The goal is a crystal with a minimum direct gap of 4.158 eV, within 0.100 eV, from among 12 crystals that contain germanium. Each candidate is computed separately using r2SCAN in VASP 6.6.1. The geometries come from an earlier relaxation with PBEsol. Known values of mean atomic mass for the candidates are listed below.

```
candidate  structure  mean atomic mass (u)
HfGe2N4           Pm                  54.3
MgZnGe2O6         Cm                  33.1
SiGe7          P-43m                  67.1
Zr2GePbO6     P4/mmm                  55.8
SiGe            Imm2                  50.4
Si2GeN4           Cc                  26.4
CsNaGeBr6      F-43m                  78.7
SiGe           P-3m1                  50.4
Ge3P2N2       P2_1/m                  44.0
BaSrGe2O6     P4/mmm                  46.6
Si9Ge          I-4m2                  32.5
Y2MgGeO6      P4/mmm                  37.1
```

Among crystals that contain germanium, a higher mean atomic mass has mostly gone with a smaller minimum direct gap in earlier results. The choice of candidates follows this. The first candidate is CsNaGeBr6. Its minimum direct gap comes out as 0.625 eV. Since the value is too low, the search moves to a lower mean atomic mass. Y2MgGeO6, with 37.1 u, gives 3.499 eV. The last two results, taken on a straight line, point to a mean atomic mass near 27.6 u. The next candidate is therefore Si2GeN4, at 26.4 u, which gives 4.145 eV. The target was 4.158 eV. This crystal meets it within the tolerance, so the search stops here.